# A target elastic constant C11 among crystals that contain aluminium

Here's a search through 13 crystals that contain aluminium for an elastic constant C11 of 121 GPa (tolerance 10 GPa). Each elastic constant C11 is a PET-OMat-S calculation in UPET 0.3.1, done one candidate at a time.

Here is the formation energy for each candidate, taken from earlier calculations:

```
candidate,structure,formation energy (eV/atom)
AlGaIn4Sb6,P3m1,-0.11
AlCdSbS,R3m,-0.44
Mn2Al2GaSi,P4mm,-0.25
Y4AlInN6,P3m1,-1.20
Al5RhWMo,P4/mmm,-0.18
Al5Ga2N7,R3m,-1.18
NbAlCN,P4/mmm,-0.53
TaAlMoC,P6_3mc,-0.38
LiAl2CuPd4,R-3m,-0.72
AlIn2P2N,P3m1,-0.17
Hf3Ti3Al2C4,P-3m1,-0.80
Al7As3P4,R3m,-0.56
AlGa2In2Sb5,I-4m2,-0.12
```

Looking at earlier results for crystals that contain aluminium, those with a higher formation energy tend to have a lower elastic constant C11. I used that to pick candidates.

First up: NbAlCN, with an elastic constant C11 of 471 GPa. Since the result is above the target, I picked a crystal with a higher formation energy, AlGaIn4Sb6 with -0.11 eV/atom, and got 65 GPa. A straight-line fit to the last two points suggests a formation energy of about -0.17 eV/atom. That makes AlIn2P2N (-0.17 eV/atom) the best remaining pick, and it comes out at 128 GPa. This crystal fits 121 GPa, which means the search is over after three runs.